BeO (P4_2/mnm): adjusting thickness of a film with (101) faces to reach a given electron affinity

At what thickness of a film with (101) faces does the electron affinity of BeO (P4_2/mnm) reach 1.454 eV, within 0.010 eV? We answer this with r2SCAN calculations in the unnamed plane-wave code. Only 4.6, 7, 9.3 and 11.6 Å can be used as settings for the runs.

The run at 11.6 Å comes out at 1.229 eV. Starting from an extreme setting gave a value below the target. That leaves only the settings on one side, and 7 Å comes next, at 1.329 eV. That step went the right way but not far enough, so we moved on to 4.6 Å, which gives 1.451 eV. This is close enough to 1.454 eV, and the search ends after three runs.